The question here concerns WMoS4 (single layer): what share of S replaced by Se brings its mean nearest-neighbour distance to 2.5150 Å, give or take 0.0070 Å? Calculations with Stillinger-Weber, carried out in LAMMPS, provide the answer. A run is possible at each of 0, 12.5, 62.5, 75 and 100 %, and these are the only settings we can use.

The first run, at 62.5 %, gives 2.4472 Å. This is too low, and a single run does not tell us which way to move, so a second run is made at 75 %. It gives 2.4557 Å. That step was in the right direction but too small, and a run further along at 100 % yields 2.5173 Å. That is within the tolerance around the target of 2.5150 Å, which brings the search to an end.